At which share of Ag replaced by Li does the lattice parameter a of AgF (CsCl type) hit 2.965 Å, within 0.020 Å? We find out by running PBEsol calculations in Quantum ESPRESSO. The settings available for runs are 0, 50, 75 and 100 %, and only those.

First up is 75 %, giving 2.737 Å. Since the result is too low and a single run gives no direction, we add a run at 50 %, which gives 2.843 Å.

A straight line through the last two runs reaches the target at about 21 %. The nearest available setting is 0 %, which gives 2.952 Å. That is inside the tolerance, so the search stops here after three runs.